**Tuning the volume per atom of CoRu5 (P-3m1) by varying the biaxial strain in the (0001) plane**

For CoRu5 (P-3m1), find the biaxial strain in the (0001) plane that gives a volume per atom of 13.777 Å³, within 0.060 Å³. Method MACE-MPA-0, program MACE. Runs are possible only at -3, -1.5, 0, +1.5 and +3 %.

Beginning at 0 %: 13.461 Å³.

Value too low. Because stretching a crystal usually gives it more volume, the search moves to +3 %. Result: 14.010 Å³.

The last two points, joined by a straight line, give about +1.7 %. Closest available is +1.5 %, giving 13.740 Å³.

That meets the target of 13.777 Å³ within tolerance after three runs. Search complete.